We look for the strain along [010] under uniaxial stress at which LaLuY2O6 (Pm) has a minimum direct gap of 4.365 eV. A difference of 0.010 eV is allowed. The runs use r2SCAN in VASP. The choice is limited to -3, -2, -1 and 0 %. A run at a setting in between is not possible.

We start at 0 %. The result is 4.516 eV.

The first setting lies at the end of the range. Its value is too high. So the search continues on the one side that is left, with −2 %. This gives 4.371 eV. The value matches 4.365 eV within the tolerance, and no further run is needed.